Which of 10 crystals that contain zirconium has a density of states near the Fermi level of 0.151 states/eV per atom, within 0.020 states/eV per atom? Each candidate is calculated in turn. The calculations use LDA in VASP. Earlier calculations give the mean nearest-neighbour distance of each candidate. The table lists them.

| candidate | mean nearest-neighbour distance (Å) |
|---|---|
| ZrAlNi2 (P6_3/mmc) | 2.475 |
| ZrTi2TaSi4 (Pmmm) | 2.599 |
| Zr2Ta2SiC3 (R3m) | 2.281 |
| ZrHfNi2Si4 (Pm) | 2.424 |
| ZrCo2Si2 (I4/mmm) | 2.335 |
| ZrNbC (P2/m) | 2.180 |
| ZrSi2Ge2C (Imm2) | 2.091 |
| Zr2Ga (I4/mcm) | 2.777 |
| ZrHfTi2Si4 (Pm) | 2.505 |
| ZrVSi2 (Pmmm) | 2.630 |

The candidates are crystals that contain zirconium. For such crystals that contain zirconium, earlier results link a larger mean nearest-neighbour distance with a higher density of states near the Fermi level in most cases. The choice relies on this link.

1. The first candidate is ZrVSi2. Its density of states near the Fermi level comes out at 0.737 states/eV per atom.
2. That is too high. The next candidate has a smaller mean nearest-neighbour distance. It is ZrSi2Ge2C, with a mean nearest-neighbour distance of 2.091 Å. It gives 0.154 states/eV per atom.

The match is found. The search ends here, after two runs.